The question here is at which pressure the minimum direct gap of KHf2AsO6 (Amm2) reaches 3.70 eV, within 0.01 eV. Calculations with PBEsol in CP2K 2026.2 are used to answer it. The crystal structures had been relaxed with r2SCAN before these calculations were run. Runs are possible at 0, 3, 6 and 9 GPa and at no other setting.

The search begins at 0 GPa. The result is 3.65 eV. The starting setting sat at the edge of what is available, and the value it produced is too low. That leaves only settings on one side. Running 3 GPa next gives 3.70 eV. This is within the tolerance, so the search ends here after two runs.